# Tuning the change in volume per atom of CuGe3Te4 (Cmmm) by pressure

At which pressure does the change in volume per atom of CuGe3Te4 (Cmmm) equal -8.5 %, within 0.4 %? The question is answered by PET-MAD-S 1.6 calculations in UPET 0.3.1. The setting can take only the values 2, 4, 6 and 8 GPa, and no others are available for calculation.

Starting at 2 GPa, the calculation gives -3.3 %. At the limit of the range the value obtained was higher than required. The search therefore moves inward to 6 GPa, for which the calculation gives -8.7 %. This result lies within the tolerance, and the search ended.